# Adjusting thickness of a film with (010) faces to reach a set electron affinity for Li4BrCl3 (C2/m)

Objective: an electron affinity of 1.97 eV ± 0.01 eV for Li4BrCl3 (C2/m), reached by adjusting the thickness of a film with (010) faces. Method: PBE, run in CP2K 2026.2. All structures were first relaxed with PBEsol and then used as input. The available settings are limited to 3.6, 5.5, 7.3 and 9.1 Å, and no runs are possible in between.

At 5.5 Å, the first calculation yields 1.94 eV. Too low. With one point the trend is unknown, so 7.3 Å is tried next, giving 1.86 eV. Wrong direction. Going back past the earlier setting to 3.6 Å gives 1.97 eV. This is within tolerance of the target, and the search ends.